### How the pressure changes the density of Ti (fcc)

Here is our question. At which pressure does the density of Ti (fcc) reach 5.10 g/cm³, within 0.02 g/cm³? We answer it with LDA calculations in CP2K. Keep in mind that only a few settings are available. They are 0, 4, 8 and 12 GPa.

First we try 0 GPa. We obtain 4.93 g/cm³. The current value is too low. Here the physics helps, since pressure raises the density. The next setting is therefore 8 GPa. It gives 5.23 g/cm³. Let us use a straight line through the last two results. It suggests about 4.5 GPa. The closest setting we can run is 4 GPa. The result there is 5.09 g/cm³. The result is close enough to the target of 5.10 g/cm³. We can stop the search now.

The next table repeats each run from the steps above. The rows follow the order of the runs.

```
pressure (GPa)  density (g/cm³)
0                          4.93
8                          5.23
4                          5.09
```